**Selecting among crystals of space group C2/m that contain silicon by density**

This section identifies which of 11 crystals of space group C2/m that contain silicon reaches a density of 8.29 g/cm³ to within 0.20 g/cm³. Each candidate is calculated in turn with PET-MAD-S 1.6 in UPET 0.3.1.

Below, each candidate is listed with its known mean atomic mass.

| candidate | mean atomic mass (u) |
|---|---|
| Y2Si2O7 | 31.45 |
| W3Mo2Si10 | 68.28 |
| Ba2SiGeF12 | 37.71 |
| Si3Sn | 50.74 |
| Si | 28.09 |
| Sc2Si2O7 | 23.46 |
| VWSi4 | 57.85 |
| HfTiSi4 | 56.45 |
| TaWSi4 | 79.52 |
| NbWSi4 | 64.85 |
| WMoSi4 | 65.36 |

Earlier results for crystals of space group C2/m that contain silicon link a higher mean atomic mass to a higher density in most cases, and the candidates are chosen accordingly.

The first candidate is HfTiSi4, with a calculated density of 6.18 g/cm³. To raise the result, we select W3Mo2Si10, with a higher mean atomic mass of 68.28 u. Its value is 8.52 g/cm³. The linear estimate from the last two results places the target near a mean atomic mass of 67.12 u. The closest remaining candidate is WMoSi4, at 65.36 u, which yields 8.16 g/cm³. This crystal is therefore the one sought, found after three runs.